Which of the crystals of two elements meets the effective electron mass requirement

We search 14 crystals of two elements for an effective electron mass of 0.27 mₑ within 0.03 mₑ, running optB88-vdW in CP2K 2026.2 on one candidate after another. The following table gives the band gap of the candidates, taken from earlier calculations.

| candidate | band gap (eV) |
|---|---|
| HgF2 (fluorite) | 0.9 |
| Rb2S (antifluorite) | 1.9 |
| GaSe (C2/m) | 0.5 |
| HfSe2 (CdI2 type) | 0.6 |
| Al2O3 (R-3c) | 6.1 |
| GeS (Pnma) | 1.3 |
| TiO2 (P6_222) | 3.3 |
| AlSe (C2/m) | 1.4 |
| BaO2 (I4/mmm) | 2.5 |
| WSe2 (P6_3/mmc) | 1.0 |
| HfO2 (Pbcn) | 4.8 |
| CdS (zinc blende) | 0.9 |
| SnCl4 (P2/c) | 1.9 |
| SF6 (Im-3m) | 5.3 |

For crystals of two elements, earlier results link a larger band gap to a larger effective electron mass in most cases, and the search follows this trend.

Starting with SF6, we obtain 1.05 mₑ.

That is too high, so the next candidate has a smaller band gap: WSe2, at 1.0 eV. It gives 0.54 mₑ.

The result exceeds the target. We move to a smaller band gap and take GaSe (0.5 eV), which yields 0.25 mₑ.

That result matches the target within the tolerance, and this crystal is the one the search looks for.